Finding the share of Br replaced by Cl that gives CsSnBr3 (Pnma) the lattice parameter b I want

The question is at which share of Br replaced by Cl the lattice parameter b of CsSnBr3 (Pnma) reaches 4.45 Å, within 0.01 Å, and rev-vdW-DF2 calculations in CP2K are used to find it. Runs are only possible at 0, 16.7, 58.3, 91.7 and 100 %, so the answer has to come from one of those settings.

The search begins at 0 %, which gives 4.59 Å. The first run used the setting at the very end of the range, and its result was too high, so the search continued with the settings on the only side left, beginning with 58.3 %. It gave 4.50 Å.

Drawing a straight line through the two most recent points puts the target near 90.7 %, so the next run is at 91.7 %, the closest setting available, and it yields 4.45 Å. The result is within the tolerance, which ends the search after three runs.